### Matching a target mean nearest-neighbour distance within crystals that contain niobium

Which of 9 crystals that contain niobium has a mean nearest-neighbour distance of 2.4322 Å, within 0.0050 Å? The mean nearest-neighbour distance is calculated with PBE+D3(BJ) in GPAW, one candidate at a time. The following table gives the known mean atomic mass of every candidate.

| candidate | structure | mean atomic mass (u) |
|---|---|---|
| NbMoSe4 | P2_1/m | 84.1 |
| NbBiCl8 | C2/m | 58.5 |
| NbW3Se6S2 | P3m1 | 98.5 |
| Nb2W2SeS7 | Pm | 71.4 |
| Nb2Re2Se5S3 | P3m1 | 87.4 |
| NbPt3Se4S4 | P3m1 | 93.5 |
| NbBrN | P-3m1 | 62.3 |
| NbW3Te4S4 | P3m1 | 106.9 |
| NbSn2Te3Se3 | P3m1 | 105.6 |

Among crystals that contain niobium, earlier results show a common trend: the higher the mean atomic mass, the larger the mean nearest-neighbour distance, in most cases. This trend directs the search. The calculation for NbMoSe4, the first candidate, gives a mean nearest-neighbour distance of 2.5631 Å. A candidate with a lower mean atomic mass should bring the value down. The next one is NbBrN, whose mean atomic mass is 62.3 u, and it gives 2.3260 Å. From a linear estimate, the target corresponds to a mean atomic mass of roughly 72.1 u. We therefore calculate Nb2W2SeS7, whose mean atomic mass of 71.4 u is nearest to this, and obtain 2.4296 Å. This matches the target of 2.4322 Å within the tolerance. The crystal sought has been found.